Which biaxial strain in the (001) plane gives ZrHfO4 (Pc) a band gap of 6.684 eV within 0.009 eV? Runs with DSH+SOC in the unnamed plane-wave code answer this. Geometries come from a relaxation with r2SCAN. Runs are possible only at -1, -0.5, 0, +0.5 and +1 %.

First run at 0 % gives 6.599 eV.

Too low, direction unknown from one run. Second run at −0.5 % gives 6.639 eV.

A straight line through the last two results points to about −1.06 %. The nearest setting, −1 %, gives 6.680 eV.

That matches 6.684 eV within tolerance, and the search stops here, after three runs.

The table lists every run in the order performed.

```
strain (%)	band gap (eV)
0	6.599
-0.5	6.639
-1	6.680
```